How to set the pressure so that KF (rock salt) reaches a chosen lattice parameter a

To find the pressure that brings the lattice parameter a of KF (rock salt) to 5.098 Å (within 0.020 Å), I ran a series of PBEsol calculations with Quantum ESPRESSO. Only the following settings are available for the runs: 0, 5, 10 and 15 GPa.

Starting at 15 GPa, the run gives 4.883 Å. The value so far is too low. Since pressure usually shortens the lattice parameters, the next setting to try is 10 GPa, and that gives 4.975 Å. Fitting a straight line to the last two runs suggests 3.3 GPa. The closest setting on offer is 5 GPa, and the result is 5.099 Å. This is within tolerance. The answer is 5 GPa, giving 5.099 Å, found after three runs.